At which strain along [111] under uniaxial stress does CdAg (CsCl type) have a volume per atom of 18.22 Å³, to within 0.02 Å³? Calculations with PET-OMAD-S in UPET 0.3.1 are used to answer this. Runs are possible only at the following settings: -2.4, -1.2, 0, +1.2 and +2.4 %.

At 0 %, the first result is 18.10 Å³. The value so far is too low. Because stretching a crystal usually gives it more volume, the next run uses +2.4 %, which gives 18.31 Å³. The linear estimate through the last two points is about +1.4 %. At +1.2 %, the nearest setting available, the result is 18.21 Å³. This lies within the tolerance, so the search ends here.